At which pressure does the volume per atom of AgPbBrO (P4/nmm) reach 25.6 Å³, within 0.2 Å³? We answer this with calculations using rVV10 in the unnamed plane-wave code. The runs are limited to 0, 1, 2, 3 and 4 GPa.

We begin with 0 GPa. This gives 26.9 Å³. So far the result is too high. Since pressure lowers the volume per atom, we move to 1 GPa. The result is 25.7 Å³. This value is close enough to the target. No further runs are needed.